This search concerns AlGaIn2O6 (Cm): which biaxial strain in the (010) plane gives a minimum direct gap of 1.93 eV, within 0.01 eV? Each run is an LDA calculation in ABINIT 10.8.3. The geometries were taken from an earlier relaxation with r2SCAN. The settings available for the runs are -0.5, 0, +0.5 and +1 %, and no others.

The search opens with a run at −0.5 %, which gives 1.97 eV.

The value from the first run, made at the extreme setting, is too high. With only one direction left, we take 0 % next. The result is 1.92 eV.

The result matches the target within the tolerance, so we stop here.